**Adjusting strain along [010] under uniaxial stress to set the density of WMoO6 (Amm2)**

Calculations with r2SCAN in VASP were used to find the strain along [010] under uniaxial stress that brings the density of WMoO6 (Amm2) to 5.51 g/cm³ within 0.01 g/cm³. The computed settings are restricted to -1.5, 0, +1.5 and +3 %.

The search starts at 0 %, with a result of 5.54 g/cm³.
Because stretching a crystal usually lowers its density and the present value is too high, setting +1.5 % was taken next. It gave 5.51 g/cm³.
This is within the tolerance, and the search ends after two runs.